Adjusting the pressure to reach a set volume per atom in KLiTa2O6 (R3)

The aim was to find the pressure for which KLiTa2O6 (R3) has a volume per atom of 11.578 Å³, to a tolerance of 0.050 Å³. Calculations were carried out with PBEsol in VASP. Runs are available at 0, 3, 6 and 9 GPa and at no other settings.

The search started at 0 GPa, where the value obtained was 12.318 Å³. The current result was too high, and given that pressure lowers the volume per atom, the appropriate next setting was 6 GPa. This run returned 11.594 Å³. The result is within the tolerance, and no further runs were needed. In total the search took two runs.